# A wanted surface energy among films with (111) faces

Which of 11 films with (111) faces has a surface energy of 0.597 J/m², within 0.090 J/m²? We calculate the surface energy with PBE in GPAW 26.7.0, one candidate at a time. From earlier calculations, the candidates have the following mean nearest-neighbour distances:

| candidate | crystal structure | film | mean nearest-neighbour distance (Å) |
|---|---|---|---|
| Nb(111) | bcc | 6.7 Å | 2.68 |
| Ti2Ni(111) | antifluorite | 13.5 Å | 2.52 |
| Li2Te(111) | antifluorite | 11.3 Å | 2.78 |
| Ag2Ru(111) | antifluorite | 7.2 Å | 2.65 |
| K2PdCl6(111) | Fm-3m | 5.7 Å | 2.55 |
| Fe(111) | bcc | 7.3 Å | 2.40 |
| CdAu3(111) | Cu3Au type | 4.9 Å | 2.96 |
| Co(111) | fcc | 14.2 Å | 2.46 |
| PtSn2(111) | fluorite | 7.6 Å | 2.80 |
| ZnPt3(111) | Cu3Au type | 4.5 Å | 2.73 |
| Cu3Pt(111) | Cu3Au type | 6.5 Å | 2.61 |

For films with (111) faces, earlier results link a larger mean nearest-neighbour distance to a lower surface energy in most cases. The search uses this to pick candidates.

The first candidate is ZnPt3(111), with a surface energy of 1.483 J/m². Since the value is too high, we choose CdAu3(111), whose mean nearest-neighbour distance is larger at 2.96 Å. Its result is 0.605 J/m². The result matches the target of 0.597 J/m² within the tolerance. This is the crystal the search looks for.